# Selecting among crystals that contain niobium by basal-plane Drude plasma energy

This search covers 14 crystals that contain niobium. The goal is a basal-plane Drude plasma energy of 6.285 eV within 0.200 eV, and candidates are calculated one after another using PBEsol in the unnamed code. For each candidate we already have the Fermi velocity from previous calculations, as listed here:

```
candidate          mean Fermi velocity (×10⁵ m/s)
NbPd3 (I4/mmm)                               4.59
NbMo3 (P4/mmm)                               7.19
Ta3Nb (P4/mmm)                               5.20
NbNi3 (I4/mmm)                               4.03
NbVPC (R3m)                                  3.50
NbCu (I4_1/amd)                              2.86
NbP2 (P6/mmm)                                6.39
NbWC (R3m)                                   5.06
Nb2Si (CdI2 type)                            5.72
TiNbAl2 (I4/mmm)                             3.95
NbPd2 (I4/mmm)                               3.33
NbVBC (P3m1)                                 5.32
Nb2AlC (R-3m)                                4.16
NbAlRh2 (P4/mmm)                             5.74
```

For crystals that contain niobium, previous results indicate that the basal-plane Drude plasma energy mostly rises with the Fermi velocity: a higher Fermi velocity tends to mean a higher basal-plane Drude plasma energy. The choice of candidate follows this trend.

The calculation for Nb2Si, our first candidate, returns 5.756 eV. To bring the value up toward the target, we try a higher Fermi velocity. NbP2, at 6.39 ×10⁵ m/s, gives 8.612 eV. According to a straight line through the two most recent results, the target corresponds to a Fermi velocity of about 5.84 ×10⁵ m/s. The candidate closest to this value is NbAlRh2, with 5.74 ×10⁵ m/s, and it produces 6.175 eV. This crystal meets the target of 6.285 eV within the tolerance, so it is the one we were looking for, found after three runs.